### Finding the pressure that gives HfTiO4 (Pmn2_1) a set mean nearest-neighbour distance

Target: a mean nearest-neighbour distance of 1.993 Å for HfTiO4 (Pmn2_1), within 0.003 Å. Calculations with PET-OMat-S in UPET search over pressure. Available settings for runs: 0, 5, 10 and 20 GPa, and none in between.

The search starts at 0 GPa and gets 2.007 Å.

It is known that pressure usually brings the atoms closer together. With the current value too high, the next setting is 5 GPa, giving 1.992 Å. This is within tolerance of the target, 1.993 Å, and the search ends after two runs.